The aim is to find the biaxial strain in the (001) plane that brings the lattice thermal conductivity at 300 K of CeO2 (fluorite) to 20.12 W/(m K), within 0.30 W/(m K). Each run is a PBEsol calculation in GPAW. For reference, the available settings are -2.4, -1.6, -0.8 and 0 %, and no others.

The first run, at 0 %, gives 15.45 W/(m K). Since the first run already used the outermost setting and fell short, only one side of the range is left to try. With −1.6 %, the value comes out at 19.96 W/(m K). This lies within the tolerance, so the search ends after two runs.